The aim is a density of states near the Fermi level of 1.083 states/eV per atom (tolerance 0.010 states/eV per atom) for Fe2Si (I4/mmm), to be reached by varying the thickness of a film with (001) faces. Calculations use PBEsol in GPAW. Only the settings 4.4, 8.8, 13.2 and 17.6 Å are admissible for the calculations.

The first run, at 17.6 Å, gives 0.884 states/eV per atom.

The opening run at the edge of the range produced a value that is too low. With one side excluded, the search continues at 13.2 Å, which yields 0.922 states/eV per atom.

The result moved toward the target without reaching it. A run further on, at 4.4 Å, returns 1.083 states/eV per atom.

This value falls inside the tolerance, which concludes the search.